### Search over biaxial strain in the (001) plane for a target in-plane stress of In2Au (antifluorite)

Target: an in-plane stress of −0.59 GPa (within 0.10 GPa) for In2Au (antifluorite). The biaxial strain in the (001) plane is varied and each setting is calculated with PBEsol in GPAW. The entries for this crystal cover -1, -0.5, +0.5 and +1 % and no other settings.

Starting at +0.5 %, the run gives 0.51 GPa. The value so far is too high. Since more stretching needs more tensile stress, the next run uses −1 %, which gives −1.08 GPa. The last two results, joined by a straight line, point to about −0.54 %. At −0.5 %, the nearest setting, the result is −0.54 GPa. The result lies within the tolerance, and the search stops here.